Goal: a volume per atom of 19.394 Å³ for GaInAsN (R3m), within 0.020 Å³, by adjusting the biaxial strain in the (11-20) plane. Calculations: PET-OMat-S, UPET. I have -2, -1, 0, +1 and +2 % to choose from when setting up runs, and nothing in between.

I began with 0 % and got 19.507 Å³. The result so far is too high. Since stretching a crystal usually gives it more volume, I moved to -1 %, which gives 19.400 Å³. This meets the target of 19.394 Å³ within the tolerance, and I stopped after two runs.